# Strain along [001] under uniaxial stress as a route to a target volume per atom in YIr2Si2 (P4/nmm)

The question here is the strain along [001] under uniaxial stress at which YIr2Si2 (P4/nmm) attains a volume per atom of 16.951 Å³, within 0.010 Å³, and it is answered by calculations with PET-OMat-S in UPET. Runs could be performed at -2.4, -1.2, 0, +1.2 and +2.4 % and at no other settings.

Starting at -2.4 %, the value obtained is 16.718 Å³. The value so far was too low. Since stretching a crystal usually gives it more volume, the next run moved to 0 %, which gave 16.828 Å³. By a linear estimate from the last two runs, the target lies at about +2.7 %. At +2.4 %, the nearest setting available, the value is 16.953 Å³. Since this is within the tolerance of the target value, the search was complete after three runs.